This section searches 8 crystals of space group Pm-3m that contain tellurium for a longitudinal speed of sound of 3.0 km/s, with a tolerance of 0.1 km/s. The calculations use SevenNet-0 in SevenNet 0.13.0 and proceed candidate by candidate.

The candidates and their known mean atomic masses appear in the table.

| candidate | mean atomic mass (u) |
|---|---|
| ZnSn3Te4 | 116 |
| Ge4Te3Se | 94 |
| Te | 128 |
| MnSn3Te4 | 115 |
| Zn4Te3Se | 90 |
| Ca4Te3Se | 78 |
| SrSn3Te4 | 119 |
| Sr4Te3Se | 102 |

Among crystals of space group Pm-3m that contain tellurium, a higher mean atomic mass has in earlier results mostly gone together with a lower longitudinal speed of sound. The search draws on this tendency. The first candidate is Zn4Te3Se. Its longitudinal speed of sound comes out as 3.5 km/s. The value lies above the target. A higher mean atomic mass is called for, and Sr4Te3Se, at 102 u, gives 3.6 km/s. The result for Sr4Te3Se moved away from the target, against the rule of thumb. The mean atomic mass is evidently not all that counts. The search continues. The next candidate, SrSn3Te4, has a higher mean atomic mass of 119 u, since the last result was too high. It gives 3.3 km/s. The next candidate, Te, has a higher mean atomic mass of 128 u, since the last result was too high. It gives 3.0 km/s. The result falls within the tolerance around the target. This crystal is therefore the one looked for, found after four runs.